Which of 12 crystals that contain copper has a mean nearest-neighbour distance of 1.938 Å, within 0.030 Å? We calculate the mean nearest-neighbour distance with PBE in VASP 6.6.1, one candidate after another. Each candidate comes with a known mean atomic mass, collected in the table below.

```
candidate     structure  mean atomic mass (u)
Ba2CuTeO2        P4/mmm                 82.97
Ni3CuAu2Sn6       P-3m1                112.15
Fe2CuAuAs2        P-4m2                 87.01
CuPt2O3          I4/mmm                 83.62
BaCu2B2O6        I4/mcm                 34.73
Li4MnCuO4          P2/m                 21.02
Y4Ti2MnCuO12        P-1                 38.09
TiAl4Cu            Amm2                 36.56
BaYFeCuO5          P4mm                 47.29
CoCu5            P4/mmm                 62.78
Sr2CuCBr         P4/mmm                 66.14
CuO            P4_2/mmc                 39.77
```

For crystals that contain copper, earlier results link a higher mean atomic mass to a mostly larger mean nearest-neighbour distance, and the search relies on this link. For the first candidate, Ni3CuAu2Sn6, the calculation yields 2.630 Å. To bring the result down, we take a crystal with a lower mean atomic mass, namely CoCu5 at 62.78 u. Its result is 2.529 Å. The value exceeds the target, so we move to Li4MnCuO4, whose mean atomic mass of 21.02 u is lower. It gives 1.943 Å. The result matches the target within the tolerance, which identifies this crystal as the one sought.